Selecting from crystals that contain calcium by mean nearest-neighbour distance

The question is which of 9 crystals that contain calcium has a mean nearest-neighbour distance of 2.9214 Å, within 0.0400 Å. The mean nearest-neighbour distance is calculated for one candidate at a time with SCAN in VASP 6.6.1.

Values of mean atomic mass, already available for each candidate, are as follows.

```
candidate  structure  mean atomic mass (u)
CaO        rock salt                 28.04
SrCaSn2O6     P4/mmm                 46.11
Ca2GeO4       I4/mmm                 30.97
CaZr2PbO6     P4/mmm                 52.57
Sr2CaSe3       P-3m1                 75.37
CaC2          I4/mmm                 21.37
CaBr2         rutile                 66.63
CaMg2S3        P-3m1                 30.81
Ca2TeSe          R3m                 71.68
```

In earlier results for crystals that contain calcium, the mean nearest-neighbour distances and mean atomic masses mostly rise together: a higher mean atomic mass goes with a larger mean nearest-neighbour distance. The search draws on this.

1. For CaMg2S3, the first candidate, the result is 2.6481 Å.
2. To bring the result up, a candidate with a higher mean atomic mass is needed. The next calculation is for SrCaSn2O6, with a mean atomic mass of 46.11 u, and gives 2.1843 Å.
3. The value for SrCaSn2O6 lies further from the target than before, although the rule of thumb suggested otherwise. Factors other than the mean atomic mass therefore play a role. The search is continued. As the value is too low, a candidate with a higher mean atomic mass is selected, namely Sr2CaSe3, with 75.37 u. Its result is 3.0600 Å.
4. From the last two results, a straight line gives a mean atomic mass of about 70.74 u as the estimate for the target. The candidate closest to it among those remaining is Ca2TeSe (71.68 u), for which the calculation gives 2.8945 Å.

This crystal is therefore the one sought, and the search ends here.